Finding the biaxial strain in the (0001) plane at which NiO (R-3m) reaches a target mean nearest-neighbour distance

For NiO (R-3m), we look for the biaxial strain in the (0001) plane that gives a mean nearest-neighbour distance of 2.077 Å within 0.001 Å. Each run is a calculation with PBEsol in VASP 6.6.1. Calculations can be carried out only at the following settings: 0, +1, +2 and +3 %.

We begin at 0 % and obtain 2.060 Å.

It is known that stretching a crystal usually moves its atoms apart. With the present value too low, the search therefore continues with +2 %, and the result is 2.071 Å.

From the last two runs, a linear estimate gives about +3.1 %. The next run is made at +3 %, the setting closest to it, with the result 2.077 Å.

The result falls within the tolerance, and the search stops after three runs.